For Fe2Co3Ni3 (Pmmm), at which biaxial strain in the (001) plane does the volume per atom come to 11.415 Å³ within 0.020 Å³? This is settled by MEAM calculations in LAMMPS. Only 0, +1.5, +3 and +4.5 % are on offer as run settings.

First run at 0 %: 11.270 Å³.

Because stretching a crystal usually gives it more volume, and the current value is too low, +1.5 % is the setting to try next. It gives 11.423 Å³.

This meets the target of 11.415 Å³ to within the tolerance, and the search ends.